Finding the biaxial strain in the (111) plane that gives CoSi (P2_13) the mean nearest-neighbour distance we want

Here is how I looked for the biaxial strain in the (111) plane that brings the mean nearest-neighbour distance of CoSi (P2_13) to 2.2991 Å, within 0.0002 Å. All runs used PET-OMat-S+D3(BJ) in UPET 0.3.1. For the setting itself, the options are limited to 0, +0.8, +1.6 and +2.4 %.

The run at 0 % came first, with 2.2868 Å.

With the current value too low, and given that stretching a crystal usually moves its atoms apart, the sensible next step was +0.8 %. It produced 2.2933 Å.

Drawing a straight line through the last two results puts the target near +1.51 %, so I went to the closest setting, +1.6 %, and got 2.2992 Å.

That was close enough, so the search ended after three runs.